On the shear strain between [100] and [010] required for a given Fermi velocity of GeSn (Fmmm)

At what shear strain between [100] and [010] does the Fermi velocity of GeSn (Fmmm) reach 9.335 ×10⁵ m/s, to within 0.010 ×10⁵ m/s? This question is addressed here by calculations with r2SCAN in VASP. The set of settings at which calculations were possible is limited to 0, +1.2, +2.4 and +3.6 %.

At 0 %, the initial run yields 9.613 ×10⁵ m/s. A value that is too high at an extreme setting leaves only one direction open. Accordingly, +1.2 % was examined next, and it gave 9.557 ×10⁵ m/s. The value approached the target without reaching it, so the setting is taken further, to +3.6 %, where the result is 9.335 ×10⁵ m/s. The target is thus reached within the tolerance, and the search ends here.